Setting the volume per atom of ZnS (zinc blende) by biaxial strain in the (001) plane

For ZnS (zinc blende), I searched for the biaxial strain in the (001) plane that gives a volume per atom of 19.39 Å³, within 0.02 Å³. The runs used Stillinger-Weber in LAMMPS 22 Jul 2025. Any run would have to use one of -3.6, -2.4, -1.2 and 0 %.

The first run, at 0 %, gives 19.75 Å³. Right now the value is too high. Since stretching a crystal usually gives it more volume, I moved to -2.4 %. The value there is 19.44 Å³. The change went the right way but fell short. Going on to -3.6 % gives 19.33 Å³. The search ends without a match. The results for -3.6 % and -2.4 % bracket 19.39 Å³, and there is no setting between these two. Still, neither is close enough. I would report -2.4 %, which gives 19.44 Å³ and is the closer of the two. A linear estimate puts the crossing at about -2.9 %.